Search over biaxial strain in the (0001) plane for KNaCl2 (P-3m1). Goal: minimum optical phonon frequency = 82.48 cm⁻¹ within 0.50 cm⁻¹. Runs: PBE, Quantum ESPRESSO. Runs are available only at -0.75, 0, +0.75 and +1.5 %.

Start at 0 %. Result: 89.27 cm⁻¹. To see which way to go from a value that is too high, run at +1.5 %. It gives 82.39 cm⁻¹. The result is close enough to 82.48 cm⁻¹. Search ends. Interpolation between the bracketing runs gives about +1.480 % for 82.48 cm⁻¹.